Data for Ga3Sb2As (I-4m2): band gap against share of Ga replaced by Al

At which share of Ga replaced by Al does the band gap of Ga3Sb2As (I-4m2) reach 0.22 eV, within 0.05 eV? This is determined by calculations with LDA in GPAW 26.7.0. No settings other than 0, 16.7, 50, 83.3 and 100 % were considered in the calculations.

First, a run at 100 % is performed, giving 0.93 eV. The extreme setting used first gave too high a value. Consequently, only the settings on one side were left to be tried, and the run with 50 % followed, yielding 0.56 eV.

A linear estimate through the last two results gives about 4 %. The closest available setting, 0 %, is used next and yields 0.00 eV. The target is estimated at about 20 % by a straight line through the two latest runs. The nearest setting that can be used is 16.7 %, and it gives 0.23 eV. The deviation from the target is within the tolerance. The search was therefore closed.